This search goes through 11 bismuth-doped crystals to find one with a substitution energy of 0.73 eV within 0.10 eV. The calculations use PBEsol in GPAW 26.7.0, one crystal at a time. For each candidate, the distance to the site's neighbours is already known from previous calculations. The values are:

```
candidate  crystal structure                                                                defect  mean distance to neighbours (Å)
GeSnO4                  Cmmm                                            Bi-doped, cell of 24 atoms                            2.164
TiSiC2                  P3m1                                            Bi-doped, cell of 36 atoms                            2.220
WSiGe                   I4mm                                            Bi-doped, cell of 27 atoms                            2.776
AlAgTe2                 R-3m                                            Bi-doped, cell of 28 atoms                            2.927
Si3Ge                     R3                                            Bi-doped, cell of 24 atoms                            2.679
GeTe                     R3m    Bi-doped, +1% biaxial strain in the (0001) plane, cell of 32 atoms                            2.950
AlGa2As3                Imm2  Bi-doped, +0.75% biaxial strain in the (001) plane, cell of 30 atoms                            2.657
CdAs2                 I4_122                                            Bi-doped, cell of 24 atoms                            2.824
SiGe2Pb                P-4m2                                            Bi-doped, cell of 32 atoms                            2.785
GeO2                P4_2/mnm                                            Bi-doped, cell of 24 atoms                            2.125
MnGeO3                   R-3                                            Bi-doped, cell of 40 atoms                            2.290
```

Since earlier results for bismuth-doped crystals show that a larger distance to the site's neighbours mostly goes with a lower substitution energy, the distance to the site's neighbours serves as a guide in this search.

Starting with Bi-doped Si3Ge, we obtain a substitution energy of 1.37 eV.

To bring the value down, we go to a larger distance to the site's neighbours. The candidate Bi-doped CdAs2, at 2.824 Å, gives 0.39 eV.

A straight line through the last two results places the target at a distance to the site's neighbours of about 2.774 Å. The closest remaining candidate is Bi-doped WSiGe (2.776 Å), which gives 3.06 eV.

That is above the target, so we choose Bi-doped SiGe2Pb, whose distance to the site's neighbours of 2.785 Å is larger. It gives 0.74 eV.

Since this is within the tolerance of the target, no further crystals need to be examined.